Calculations with PBE+D3(BJ) in Quantum ESPRESSO are run on one candidate at a time to find which of 9 sheets that contain zinc has an electron affinity of 3.936 eV, within 0.010 eV.

Values of the mean nearest-neighbour distance for all candidates, taken from earlier calculations, appear in the following table.

```
candidate	form	mean nearest-neighbour distance (Å)
ZnCd3Cl8	single layer	2.58
ZnCdBr2Cl2	2 layers	2.57
MgZnCl4	4 layers	2.48
ZnCdBr4	2 layers	2.67
ZnBi2Se4	single layer	2.77
ZnCl2	3 layers	2.29
ZnCd2Cl6	single layer	2.55
Zn2PCl	single layer	2.34
ZnCdCl4	single layer	2.51
```

Earlier results for sheets that contain zinc show that those with a larger mean nearest-neighbour distance mostly have a larger electron affinity, and this guided the choice of candidates.

For ZnCd2Cl6, the first crystal tried, the result is 3.857 eV.

Since the value lies below the target, the search moves to a larger mean nearest-neighbour distance and takes ZnCd3Cl8 (2.58 Å), which yields 3.933 eV.

This crystal is therefore the one the search was looking for, found after two runs.